Task: find the pressure at which the volume per atom of Al2O3 (R-3c) reaches 8.261 Å³, within 0.009 Å³. Calculations with LDA in SIESTA 5.4.2 answer this. Runs are possible only at 0, 2, 4 and 6 GPa.

A first calculation at 0 GPa returns 8.331 Å³. Current value: too high. It is known that pressure lowers the volume per atom. Accordingly, 4 GPa comes next and gives 8.206 Å³. The last two results, joined by a straight line, point to about 2.2 GPa. At 2 GPa, the closest setting, the value is 8.266 Å³. Close enough to 8.261 Å³. The search stops after three runs.